Finding the biaxial strain in the (0001) plane that gives SiP2O7 (P6_3/m) a chosen birefringence

At which biaxial strain in the (0001) plane does the birefringence of SiP2O7 (P6_3/m) come to -0.0056, within 0.0008? Calculations with PBEsol in VASP answer this. Runs are available only at the following settings: -2, -1, 0, +1 and +2 %.

A first run at 0 % yields 0.0022. Since the result lies above the target and one run says nothing about the trend, a second run is made at +2 %. It yields -0.0059.

The result lies within the tolerance, and the search is finished. By interpolation between the runs, -0.0056 exactly corresponds to about +1.93 %.